**Search of crystals that contain gallium for a set value of volume per atom**

A volume per atom of 12.327 Å³, to within 0.600 Å³, is sought among 9 crystals that contain gallium. Each candidate in turn is calculated with PET-OMat-S in UPET 0.3.1. The mean atomic mass of each candidate is already known and is listed below.

| candidate | structure | mean atomic mass (u) |
|---|---|---|
| Sc3Ga2InN6 | Cm | 39.43 |
| Al2GaSbN2 | P2_1 | 45.58 |
| GaNiO3 | R-3 | 35.28 |
| EuGaNi2Si | I4mm | 73.43 |
| Ga4BiSb3 | Cm | 106.64 |
| GaSe | I4/mmm | 74.35 |
| CeGa2Ni2 | I4/mmm | 79.39 |
| AlGa2Cd3As3Se3 | Cm | 80.44 |
| Al4GaP4N | Imm2 | 31.56 |

Previous work on crystals that contain gallium shows that a higher mean atomic mass usually goes with a larger volume per atom. Within crystals that contain gallium, this serves as a guide when choosing which candidate to calculate. The first candidate is GaSe, with a volume per atom of 21.120 Å³. The value is too high. A crystal with a lower mean atomic mass is taken next, Sc3Ga2InN6 (39.43 u), and gives 11.234 Å³. A straight line through the last two results puts the target at a mean atomic mass of about 43.29 u. Of the candidates left, Al2GaSbN2 comes closest (45.58 u), and it gives 15.288 Å³. Summary of the unsuccessful search: according to the rule used and the results to date, the required mean atomic mass lies between 39.43 u and 45.58 u. No candidate left untried falls in that range. Closest value: 11.234 Å³, obtained for Sc3Ga2InN6.